The task is to find the pressure at which B2AsN (P-4m2) has a volume per atom of 9.199 Å³, to within 0.020 Å³. The volume per atom is calculated with SG4 in VASP 6.6.1. Calculations can only be carried out at the following settings: 0, 2, 4 and 8 GPa.

Starting at 0 GPa, we obtain 9.365 Å³.

The value so far is too high. Since pressure lowers the volume per atom, the next setting to try is 4 GPa, which gives 9.195 Å³.

This is within the tolerance of the target, so the search ends here.

The exact value of 9.199 Å³ would lie at about 3.91 GPa, by interpolation between the runs.